This search covers 11 crystals of two elements. The goal is a density of 2.5 g/cm³, within 0.2 g/cm³. Each candidate is calculated in turn with PBEsol in the unnamed plane-wave code.

For every candidate, the mean atomic mass is already available. The list follows.

```
candidate    structure  mean atomic mass (u)
TiTe         NiAs type                    88
CdI2             P-3m1                   122
Si3Ge              R3m                    39
Sb2Te3     tetradymite                   125
K3Pd        Cu3Au type                    56
FeS2              Pa-3                    40
Zr3O            P6_322                    72
SiO            WC type                    22
Ni2Si         P6_3/mmc                    48
CaB6             Pm-3m                    15
Zr3N2             R-3c                    60
```

For crystals of two elements, earlier data link mean atomic mass and density. A higher mean atomic mass mostly comes with a higher density. The search follows this link. The search starts with Ni2Si. The result is 7.6 g/cm³. The last result is too high. A lower mean atomic mass should help, so SiO (22 u) is calculated. It gives 3.8 g/cm³. The value exceeds the target. The search moves to a lower mean atomic mass. CaB6 has 15 u and gives 2.5 g/cm³. The result is within the tolerance of the target. This crystal is the answer, found after three runs.